Task: find which of 11 crystals of space group Cm has an effective electron mass of 0.044 mₑ, within 0.010 mₑ. The effective electron mass is calculated for one candidate at a time with PBEsol in GPAW 26.7.0.

Starting point: band gap per candidate, from earlier calculations.

| candidate | band gap (eV) |
|---|---|
| Zn4TeSe2S | 0.87 |
| YScIn2N4 | 1.22 |
| BaSrTiPbO6 | 1.69 |
| NaLiY2Se4 | 1.22 |
| MgZn3CdO5 | 0.69 |
| Na2MgSnSe3S | 0.96 |
| Lu2HfSiO7 | 4.32 |
| Mg2Cd6Te3Se4S | 0.69 |
| Ti2SnPb3O9 | 2.22 |
| Cd7HgSe8 | 0.32 |
| Mg5PbSe3S3 | 1.98 |

Among crystals of space group Cm, a larger band gap has mostly gone with a larger effective electron mass in earlier results, and the search uses this to choose the next candidate.

1. YScIn2N4 is calculated first and gives 0.161 mₑ.
2. Above target. The next candidate, Zn4TeSe2S, has a smaller band gap of 0.87 eV and returns 0.112 mₑ.
3. Fitting a straight line to the last two results gives a band gap near 0.38 eV. Cd7HgSe8, with 0.32 eV, is closest among those left and returns 0.037 mₑ.

The search ends here with this crystal. Total: three runs.